Exercise: a search through crystals of space group R-3c for a chosen degree of spin polarisation near the Fermi level

Which of 10 crystals of space group R-3c has a degree of spin polarisation near the Fermi level of 65.8 %, within 2.0 %? We calculate the degree of spin polarisation near the Fermi level with PBEsol in GPAW 26.7.0, one candidate at a time.

Each candidate comes with a known mean atomic mass, shown in this table.

```
candidate  mean atomic mass (u)
NiAsO3                     36.3
CoF3                       29.0
YNiO3                      39.1
YTiO3                      37.0
TiBO3                      21.3
Fe2O3                      31.9
VBO3                       21.9
LaVO3                      47.6
FeCO3                      23.2
LaFeO3                     48.6
```

Earlier results tell us something useful here: among crystals of space group R-3c, the degree of spin polarisation near the Fermi level is mostly lower when the mean atomic mass is higher. The choice of candidates follows this trend.

Starting with FeCO3, we get a degree of spin polarisation near the Fermi level of 100.0 %.

Too high. Next is YTiO3, whose mean atomic mass is higher, at 37.0 u. Its result is 67.1 %.

The result is within the tolerance, and this crystal is the one the search was after.